Using PBE in VASP 6.6.1, candidates from 11 crystals of space group Pm-3m are calculated one after the other until one has a refractive index within 0.050 of 1.819. Known band gaps of the candidates, taken from earlier calculations:

```
candidate	band gap (eV)
Ce3HfO8	1.8
Li8SO3	3.3
Mg3ZnO4	2.1
Na4Br3F	4.2
Na8S3O	2.0
Ba3SrS4	2.2
Ba3PbSe4	1.6
Ca4SO3	2.9
Na3IO	2.0
Ca3PbF8	5.1
Ca3MgF8	6.4
```

Earlier results for crystals of space group Pm-3m show that those with a larger band gap mostly have a lower refractive index. This guides the choice among the candidates.

For Na3IO, the first candidate, the calculated refractive index is 1.915. With the value too high, Mg3ZnO4 comes next for its larger band gap of 2.1 eV, and it gives 1.930. The result for Mg3ZnO4 moved away from the target, against the rule of thumb, so band gap is not all that counts. The search goes on. With the value too high, Ba3SrS4 comes next for its larger band gap of 2.2 eV, and it gives 2.187. This goes the wrong way, with Ba3SrS4 further from the target than the previous candidate. More than band gap matters here, and the search carries on. With the value too high, Na4Br3F comes next for its larger band gap of 4.2 eV, and it gives 1.608. A linear estimate from the last two results places the target near a band gap of 3.5 eV. The closest remaining candidate is Li8SO3 (3.3 eV), which gives 1.818. Close enough to 1.819. This crystal is the one, found after five runs.